### Al3Cu3Ir2 (P-6m2): reaching a set lattice parameter c by adjusting pressure

I am looking for the pressure at which the lattice parameter c of Al3Cu3Ir2 (P-6m2) comes to 7.56 Å (within 0.01 Å), using PBE in VASP. My runs are restricted to 0, 2, 4, 6 and 8 GPa.

At 0 GPa I get 7.69 Å.

The value so far was too high. Since pressure usually shortens the lattice parameters, I moved to 2 GPa, on the side this points to, and obtained 7.66 Å.

Fitting a line to the last two runs puts the target at about 8.7 GPa, so I went to 8 GPa as the nearest setting. It gives 7.56 Å.

This is within the tolerance, so I stopped the search after three runs.